Dependence of the in-plane stress of MgZnHgTe3 (Imm2) on biaxial strain in the (001) plane

At what biaxial strain in the (001) plane does the in-plane stress of MgZnHgTe3 (Imm2) come to -1.024 GPa, within 0.090 GPa? Calculations with PBEsol in GPAW answer this. Values exist only at -2, -1, +1 and +2 %, with no intermediate settings.

At +2 % the result is 0.840 GPa. With the current value too high, the search moves to +1 %, because more stretching needs more tensile stress. This setting gives 0.434 GPa.

A straight line through the last two runs reaches the target at about -2.6 %, and the nearest available setting, -2 %, gives -0.961 GPa. This meets the target within the tolerance and concludes the search.